# Pressure and the mean nearest-neighbour distance of ZnPt (P4/mmm)

This part of the data set records a search for the pressure that brings the mean nearest-neighbour distance of ZnPt (P4/mmm) to 2.71 Å, to within 0.01 Å, using calculations with optB88-vdW in CP2K. The settings available for runs are 0, 2.5, 5 and 7.5 GPa, and each run uses exactly one of them.

The first run, at 5 GPa, gives 2.68 Å. The result up to here was too low. Given that pressure usually brings the atoms closer together, the appropriate next setting was 2.5 GPa, and it gave 2.69 Å.

The previous step was in the right direction but too small. A run further on, at 0 GPa, returns 2.71 Å. That result lies close enough to the target of 2.71 Å, and no further runs were needed.